### Search among crystals that contain nickel for a target transverse speed of sound

Which of 9 crystals that contain nickel has a transverse speed of sound of 3.13 km/s, within 0.05 km/s? The transverse speed of sound is calculated with PBEsol in VASP, one candidate at a time.

Known beforehand for all candidates is the mean atomic mass, given here:

| candidate | structure | mean atomic mass (u) |
|---|---|---|
| Ni3S2 | R32 | 48 |
| NiSi2 | fluorite | 38 |
| Ni2Pd | P-3m1 | 75 |
| Sc2Al3Ni | P-3m1 | 38 |
| NiSe2 | Pa-3 | 72 |
| HfNi2Si2 | I4/mmm | 70 |
| ZnNiAu2 | P4/mmm | 130 |
| CoNiRu2 | Pmmm | 80 |
| InNiSb | half-Heusler | 98 |

The choice of the next candidate follows a trend from earlier results for crystals that contain nickel: where the mean atomic mass is higher, the transverse speed of sound is mostly lower.

Run 1: ZnNiAu2, with a transverse speed of sound of 1.86 km/s.

The result falls short of the target. Next comes HfNi2Si2, whose mean atomic mass is lower at 70 u. Result: 3.12 km/s.

The search ends with this crystal.